**Finding the biaxial strain in the (0001) plane that gives Si3N4 (P6_3/m) its wanted volume per atom**

This search asks at which biaxial strain in the (0001) plane Si3N4 (P6_3/m) reaches a volume per atom of 10.89 Å³, within 0.01 Å³. Quantum ESPRESSO with PBE supplies the values. The available runs use 0, +0.5, +1 and +1.5 %, and nothing lies in between.

Starting at 0 %, we find 10.62 Å³.

So far the value is too low. We know that stretching a crystal usually gives it more volume. This points to +0.5 % as the next setting, and it yields 10.71 Å³.

The last two runs, joined by a straight line, point to about +1.50 %. At +1.5 %, the nearest available setting, we find 10.89 Å³.

This meets the target of 10.89 Å³ within the tolerance, after three runs in total.